The pressure at which AlAgSe2 (I-42d) attains a minimum direct gap of 1.00 eV, within 0.01 eV, is sought through calculations with LDA in Quantum ESPRESSO. Before these calculations, the structures were relaxed with PBE. Values exist only at 0, 1.5, 3 and 6 GPa, with no intermediate settings.

Initially, at 0 GPa, the value is 0.85 eV. The next run uses 3 GPa and gives 1.00 eV. It lies on the only remaining side, because the first run, at an extreme setting, was too low. As this lies within the tolerance, no further runs are needed. The search took two runs.